### Finding a crystal among crystals of three elements that has the wanted band gap

Which of these 12 crystals of three elements has a band gap of 0.604 eV, within 0.100 eV? The band gap is calculated with LDA in GPAW 26.7.0, one candidate at a time. These calculations start from structures that were relaxed with PBEsol beforehand.

The table below gives the known mean atomic mass of each candidate.

\begin{tabular}{lrr}
\hline
candidate & structure & mean atomic mass (u) \\
\hline
Zn4SeS3 & P-43m & 54.6 \\
CrSiPb & C2 & 95.8 \\
InSbSe3 & Cc & 94.7 \\
ZrTiO4 & I4\_1/a & 33.8 \\
MnZnGe & P4/nmm & 64.3 \\
ScInO3 & R3c & 41.6 \\
Sc3In2N5 & Immm & 43.5 \\
WMoSe6 & P2\_1 & 94.2 \\
Zn4CdTe5 & Cm & 101.2 \\
Al3SbAs4 & P-43m & 62.8 \\
Ag5AuSn2 & Amm2 & 121.7 \\
KInS2 & I-42d & 54.5 \\
\hline
\end{tabular}

Since earlier results for crystals of three elements show a higher mean atomic mass mostly going with a smaller band gap, the search follows that pattern when choosing candidates. Starting with Zn4SeS3, we get 1.720 eV. Since that is too high, we pick InSbSe3, whose mean atomic mass is higher at 94.7 u. Its result is 0.622 eV. So this is the crystal we were looking for.